At which biaxial strain in the (110) plane does AlPt3 (Cu3Au type) have a density of 17.268 g/cm³, within 0.030 g/cm³? This is determined with HSE06 calculations in VASP 6.6.1. Runs are possible only at -1.6, -0.8, 0, +0.8 and +1.6 %.

The first run, at +1.6 %, gives 17.078 g/cm³.

The value is too low. Since stretching a crystal usually lowers its density, the next run uses 0 %, which gives 17.411 g/cm³.

The last two runs, joined by a straight line, meet the target at roughly +0.69 %. The next run is at +0.8 %: 17.248 g/cm³.

With this result inside the tolerance, the search ends. It took three runs.